We sought, among 11 films with (010) faces, one with an electron affinity of 4.396 eV, within 0.100 eV. The electron affinity was calculated for one candidate at a time, using PBE in GPAW 26.7.0. The crystal structures used here had previously been relaxed with PBEsol.

Earlier calculations provide the band gap for every candidate, as given below.

```
candidate,crystal structure,film,band gap (eV)
Cu2BrCl(010),Pmc2_1,19.9 Å,0.87
ScGaN2(010),Pmc2_1,5.9 Å,1.53
AlGa5P6(010),Cm,17.3 Å,1.06
ZrHfO4(010),Pmmn,7.1 Å,3.51
CaMgC2N4(010),C2/m,8.6 Å,3.05
Sc2Ge2Te3Se2(010),Cm,5.7 Å,1.16
Sn2TeS(010),Cm,6.4 Å,0.17
ScInN2(010),–,"9 Å, Sc at the surface",1.43
V2SeO4(010),–,"12 Å, Se at the surface",0.75
SrSnO2(010),P2_1/m,8.9 Å,2.00
TeO2(010),P2_12_12_1,9.9 Å,2.82
```

Guided by earlier results for films with (010) faces, candidates were chosen on the basis that a larger band gap mostly goes with a smaller electron affinity among them.

The first candidate, ScInN2(010), gives an electron affinity of 2.671 eV.

The result falls short of the target. Moving to a smaller band gap, we calculated V2SeO4(010) (0.75 eV) and obtained 5.254 eV.

Assuming a linear relation between the last two points, the target corresponds to a band gap of roughly 0.98 eV. Among the candidates left, AlGa5P6(010) is closest at 1.06 eV, and it yields 4.340 eV.

The search among crystals stopped here, with the sought crystal identified after three runs.